A target transverse speed of sound and where to find it among crystals that contain germanium

Here 12 crystals that contain germanium are checked one at a time for a transverse speed of sound of 3.62 km/s, to within 0.10 km/s, using PBEsol in the unnamed plane-wave code.

Earlier calculations give the volume per atom for each candidate:

```
candidate            volume per atom (Å³)
Co4SiGe3 (R3)                      11.568
Si3Ge11 (R3m)                      22.134
HfTiSi3Ge (C2)                     15.201
Si3Ge2SnN8 (Pm)                    11.877
GaNi4Ge3 (Im-3m)                   12.341
V2Ru3Ge2 (R3m)                     14.264
BaAg2GeSe4 (I222)                  25.858
CdAg2GeSe2S2 (Fmm2)                23.915
GeSn5Se6 (C2/m)                    25.525
HfGe2N4 (Cc)                       11.693
TiTaSi3Ge (C2)                     14.434
TiSiGeSnO8 (Imm2)                   9.927
```

For crystals that contain germanium, the volume per atom and the transverse speed of sound have mostly moved in opposite directions in earlier results. So we pick candidates with that in mind. For BaAg2GeSe4, the first candidate, the calculation gives 1.55 km/s. That is too low, so next is a crystal with a smaller volume per atom. This is V2Ru3Ge2, at 14.264 Å³, and it gives 3.05 km/s. The result is too low. We move to Co4SiGe3, whose volume per atom is smaller at 11.568 Å³, and get 3.33 km/s. The value falls short, so we pick TiSiGeSnO8, with a smaller volume per atom of 9.927 Å³. Its result is 4.69 km/s. After four runs, nothing fits. Judging from the results and the search rule, the volume per atom we need should lie between 9.927 Å³ and 11.568 Å³, and no candidate left to try has a value there. Nearest was Co4SiGe3, with 3.33 km/s.